Selection among crystals that contain yttrium by maximum zone-centre phonon frequency without LO shift

Which of 13 crystals that contain yttrium has a maximum zone-centre phonon frequency without LO shift of 569 cm⁻¹, within 20 cm⁻¹? The maximum zone-centre phonon frequency without LO shift is calculated with PET-OMAD-S in UPET, one candidate at a time. For each candidate, the table lists the mean nearest-neighbour distance obtained in earlier calculations.

\begin{tabular}{lrr}
\hline
candidate & structure & mean nearest-neighbour distance (Å) \\
\hline
YSc2GaN4 & I4/mmm & 2.1709 \\
YVO4 & I4\_1/amd & 1.8038 \\
Y3Sc4N7 & C2/m & 2.2737 \\
YCu5 & P6/mmm & 2.5343 \\
YScGa2N4 & Cm & 2.1033 \\
LuYMg6 & P4/mmm & 3.2340 \\
YGa2N3 & Immm & 2.1237 \\
YSi & Cmcm & 2.7016 \\
YZn3As2P & P-6m2 & 2.3894 \\
YSc2AlN4 & Pm & 2.0315 \\
YGa3In2N6 & P3m1 & 2.0065 \\
RbYS2 & R-3m & 2.8758 \\
Y2ScAlN4 & P2/m & 2.2428 \\
\hline
\end{tabular}

For crystals that contain yttrium, earlier results suggest that a larger mean nearest-neighbour distance usually comes with a lower maximum zone-centre phonon frequency without LO shift, so the choice follows that trend.

The calculation for LuYMg6, the first candidate, gives a maximum zone-centre phonon frequency without LO shift of 219 cm⁻¹. A candidate with a smaller mean nearest-neighbour distance should bring the value up. The next one is YCu5, whose mean nearest-neighbour distance is 2.5343 Å, and it gives 271 cm⁻¹. Since the value falls short of the target, we turn to a crystal with a smaller mean nearest-neighbour distance, YGa3In2N6 (2.0065 Å). Its result is 703 cm⁻¹. A linear estimate places the target near a mean nearest-neighbour distance of 2.1702 Å. The next candidate is YSc2GaN4 (2.1709 Å), the closest of those remaining, with a result of 522 cm⁻¹. Joining the last two results by a straight line gives a mean nearest-neighbour distance of about 2.1282 Å for the target. Among those left, YGa2N3 is closest, at 2.1237 Å, and it gives 565 cm⁻¹. This matches the target of 569 cm⁻¹ within the tolerance. The crystal sought has been found.